For HfC (rock salt), the volume per atom is to be brought to 12.78 Å³ within 0.02 Å³ by choosing the biaxial strain in the (001) plane. Runs use SevenNet-0 in SevenNet. Calculations are limited to -1, -0.5, 0, +0.5 and +1 %.

First run at 0 %: the result is 12.57 Å³.

So far the result is too low. It is known that stretching a crystal usually gives it more volume. The search therefore moves to +1 %, which gives 12.77 Å³.

That is within the tolerance, so the search ends here.